Target: an in-plane stress of 0.8 GPa for SiGeSn2O8 (P1), within 0.1 GPa, to be reached by adjusting the biaxial strain in the (010) plane. Runs use PET-MAD-S 1.6 in UPET 0.3.1. We can run at -1.6, -0.8, +0.8 and +1.6 %, nothing in between.

The first run, at +0.8 %, gives 0.4 GPa.
Current result too low, and more stretching needs more tensile stress, so the search moves to +1.6 %. Result: 0.8 GPa.
The search ends with this run, as the result lies within the tolerance.